To identify which of 8 crystals of three elements reaches an effective electron mass of 0.540 mₑ, within 0.010 mₑ, the candidates are calculated in turn with PW91 in FLEUR MaX-R8.1. Relaxation of the structures had been carried out beforehand with LDA.

The table below lists the minimum direct gap of the candidates as known from earlier calculations.

| candidate | minimum direct gap (eV) |
|---|---|
| AlAgO2 (R-3m) | 2.251 |
| Al3AsP2 (P3m1) | 2.488 |
| KMgSb (P4/nmm) | 1.384 |
| La2I3Br3 (Amm2) | 1.855 |
| NaAlO2 (R-3m) | 5.415 |
| TiPbO4 (Cmmm) | 0.932 |
| LiAlO2 (R-3m) | 6.996 |
| LiGaO2 (P4/mmm) | 1.649 |

Among crystals of three elements, a larger effective electron mass is mostly seen where the minimum direct gap is larger, according to earlier results. This guides the selection. The first candidate is TiPbO4, for which an effective electron mass of 0.293 mₑ is obtained. Too low a value is obtained, so the search moves to a larger minimum direct gap. For Al3AsP2, with 2.488 eV, the result is 0.323 mₑ. This is too low, so a crystal with a larger minimum direct gap is taken next: NaAlO2, with 5.415 eV. It gives 0.408 mₑ. The result falls short of the target, and a candidate with a larger minimum direct gap is therefore chosen, namely LiAlO2 (6.996 eV). It yields 0.543 mₑ. This crystal matches the target of 0.540 mₑ, and the search is stopped.